This search looks for the pressure that gives TiS2 (I-42d) a lattice parameter c of 9.9576 Å, within 0.0004 Å. All runs use PBEsol in Quantum ESPRESSO 7.5. The available settings are 0, 0.5, 1 and 1.5 GPa, and no others can be run.

We start at 0.5 GPa and get 9.9565 Å.

We know that pressure usually shortens the lattice parameters. With the current value too low, that points toward 0 GPa, which comes out at 9.9576 Å.

This falls inside the tolerance, so the search is finished.